**Finding the share of Na replaced by Ag that gives Na3P (ReO3 type) a target density**

We run the unnamed code with r2SCAN+SOC at several values of the share of Na replaced by Ag until the density of Na3P (ReO3 type) lies within 0.20 g/cm³ of 1.03 g/cm³. The setup permits runs at 0, 22.2, 55.6, 77.8 and 100 %. No intermediate or further settings enter the calculation.

At 55.6 %, the first calculation yields 3.11 g/cm³. The result exceeds the target. We test 0 % to learn which way the value moves and get 1.01 g/cm³. This lies within the tolerance, and the search ends after two runs. Between the runs, linear interpolation puts the exact value of 1.03 g/cm³ near 0.5 %.